The task: find the strain along [0001] under uniaxial stress at which the density of ScAlGaInO6 (R3) comes to 5.425 g/cm³, within 0.004 g/cm³. The runs use SevenNet-0+D3(BJ) in SevenNet. Only a limited set of settings is available. It consists of -1.5, -0.75, 0, +0.75 and +1.5 %.

The search begins at 0 %, with a result of 5.464 g/cm³. Our value is too high. Because stretching a crystal usually lowers its density, the search moves toward +0.75 %. That run gives 5.443 g/cm³.

Next comes a linear estimate. The last two runs point to about +1.39 %. At +1.5 %, the closest setting, the result is 5.423 g/cm³. Close enough. The target of 5.425 g/cm³ is reached, and the search ends after three runs.